Finding the biaxial strain in the (100) plane that gives Mn2FeNi (P4/mmm) a chosen volume per atom

The question is which biaxial strain in the (100) plane brings the volume per atom of Mn2FeNi (P4/mmm) to 10.31 Å³, within 0.01 Å³. Calculations with PET-MAD-S 1.6 in UPET 0.3.1 answer it. The set of possible settings is limited to 0, +0.5, +1 and +1.5 %.

First setting: 0 %. Result: 10.27 Å³.

The value so far is too low. It is known that stretching a crystal usually gives it more volume. This points to +1 %. The run there gave 10.36 Å³.

A straight line through the last two runs reaches the target near +0.44 %. The nearest available setting is +0.5 %. It gives 10.31 Å³.

The result lies within the tolerance. No further runs are needed.

All runs appear below in the order in which they were made.

```json
[
  {"strain (%)": 0, "volume per atom (Å³)": 10.27},
  {"strain (%)": 1, "volume per atom (Å³)": 10.36},
  {"strain (%)": 0.5, "volume per atom (Å³)": 10.31}
]
```